### Finding the pressure that gives CaCuO2 (P4/mmm) a target density

You vary the pressure for CaCuO2 (P4/mmm) until its density comes to 5.19 g/cm³ within 0.03 g/cm³. The calculations run in Quantum ESPRESSO with PBE+D3. Only the settings 0, 5, 10 and 20 GPa are available for runs.

The search begins at 5 GPa, which gives 5.01 g/cm³.

The current value is too low. From physics we know that pressure raises the density, so 20 GPa is the sensible next choice. It yields 5.48 g/cm³.

Drawing a straight line through the last two results puts the target near 10.7 GPa. The run at 10 GPa, the nearest setting, gives 5.18 g/cm³.

That meets the target within the tolerance. The search ends here, after three runs.